Using CP2K with LDA, several runs were made to find the pressure at which LaN (rock salt) has a lattice parameter a of 5.1373 Å, allowing a difference of 0.0050 Å. Only a fixed set of settings is available for the runs, namely 0, 3, 6 and 9 GPa.

Starting at 0 GPa, the calculated value is 5.2402 Å.

Because pressure usually shortens the lattice parameters, and the value at this point is too high, it makes sense to move to 3 GPa. This run gave 5.2050 Å.

The last two results suggest, using a straight line, that the target lies at about 8.8 GPa. The run at 9 GPa, the nearest available setting, gives 5.1376 Å.

This meets the target of 5.1373 Å within the tolerance, and the search ends.

Below, the runs are shown together in one table, in the same order as they were carried out.

```
pressure (GPa)   a (Å)
0               5.2402
3               5.2050
9               5.1376
```